**Finding the pressure that gives AlGaInN3 (Cmc2_1) the desired minimum direct gap**

Calculations with PBEsol in VASP were used to determine at which pressure the minimum direct gap of AlGaInN3 (Cmc2_1) comes to 1.45 eV, within 0.01 eV. Runs are available at 0, 2.5, 5 and 10 GPa and at no other settings, which means the setting in question can only be one of these.

The first run, at 0 GPa, gives 1.39 eV.
With the first run placed at an extreme setting and its result too low, the remaining choices all lay on one side of it. The search therefore continued with 5 GPa, and the result there was 1.51 eV.
Drawing a straight line through the two most recent points puts the target at roughly 2.5 GPa, and the run at 2.5 GPa, the nearest available setting, yields 1.45 eV.
This lies within the tolerance, so the search ends here after three runs.